# Finding the biaxial strain in its plane that gives Al4TeSe2S (single layer) a chosen film height

We want the film height of Al4TeSe2S (single layer) to equal 5.08 Å, within 0.01 Å. The setting we vary is the biaxial strain in its plane. Each run is a PBE+D3(BJ) calculation in SIESTA 5.4.2. Only the following settings can be chosen for a run: 0, +1.5, +3 and +6 %.

First we try +1.5 %. We obtain 5.13 Å. This value is too high. One run does not tell us which way to go. So we make a second run at +3 %, which gives 5.07 Å. That is what we wanted. The target of 5.08 Å is reached within the tolerance, and the search ends after two runs.